### Exercise: the biaxial strain in the (001) plane that gives HfO2 (P4_2/nmc) a chosen band gap

At what biaxial strain in the (001) plane is the band gap of HfO2 (P4_2/nmc) equal to 4.59 eV, within 0.01 eV? We answer with AM05 runs in ABINIT. The structures had been relaxed beforehand with a different method, PBEsol. Only the settings -3.6, -2.4, -1.2 and 0 % can be used for runs.

A first run at 0 % yields 4.67 eV. Too high already at the end setting: this leaves only the settings on one side. Trying −1.2 % next gives 4.64 eV. A linear estimate gives about −3.2 %. The nearest setting that can be run is −3.6 %. It gives 4.53 eV. By a straight line through the last two runs, the target lies at about −2.3 %. Running −2.4 %, the closest available, yields 4.59 eV. So the setting sought is −2.4 %, where the value is 4.59 eV. It took four runs to reach 4.59 eV.

All runs described above appear in the table below, in the sequence in which they were carried out.

<table>
<tr><th>strain (%)</th><th>band gap (eV)</th></tr>
<tr><td>0</td><td>4.67</td></tr>
<tr><td>−1.2</td><td>4.64</td></tr>
<tr><td>−3.6</td><td>4.53</td></tr>
<tr><td>−2.4</td><td>4.59</td></tr>
</table>